Which of the crystals of space group Pmmn reaches the wanted mean nearest-neighbour distance

This search goes through 10 crystals of space group Pmmn to find a mean nearest-neighbour distance of 2.1530 Å, within 0.0200 Å. One candidate is calculated at a time, using rev-vdW-DF2 in VASP 6.6.1. The table below gives the mean atomic mass of each candidate, known in advance.

| candidate | mean atomic mass (u) |
|---|---|
| WMoTe4 | 131.70 |
| Sn2PbO3 | 82.10 |
| WMoSe4 | 99.28 |
| CoSBr | 56.97 |
| NiSBr | 56.89 |
| VWS4 | 60.50 |
| VClO | 34.13 |
| WMoS4 | 68.01 |
| CrBrO | 49.30 |
| CuTe | 95.57 |

Previous results for crystals of space group Pmmn suggest a link: a higher mean atomic mass mostly comes with a larger mean nearest-neighbour distance. The choice of candidates follows this.

1. First comes WMoTe4, with a mean nearest-neighbour distance of 2.7327 Å.
2. The result is above the target. A crystal with a lower mean atomic mass is next, CrBrO at 49.30 u, and it gives 2.1397 Å.

The result meets the target value 2.1530 Å. This crystal is the one sought, found after two runs.